Here the band gap of SnSiO4 (Cmmm) should come out at 2.32 eV, within 0.02 eV. The unknown is the biaxial strain in the (010) plane. We search for it with PBEsol runs in VASP 6.6.1. We can only run the calculations at -1, -0.5, 0, +0.5 and +1 %.

We start at 0 %. The result is 2.07 eV. The value is below the target. To find out which way to move, we add a run at +0.5 %. This gives 1.95 eV.

A linear estimate from the last two points puts the target near -1.04 %. We run at -1 %, the closest setting on offer, and get 2.32 eV. That is close enough to 2.32 eV. The search stops after three runs.

Here are all the runs from this section, listed in the order they were made.

| strain (%) | band gap (eV) |
|---|---|
| 0 | 2.07 |
| 0.5 | 1.95 |
| -1 | 2.32 |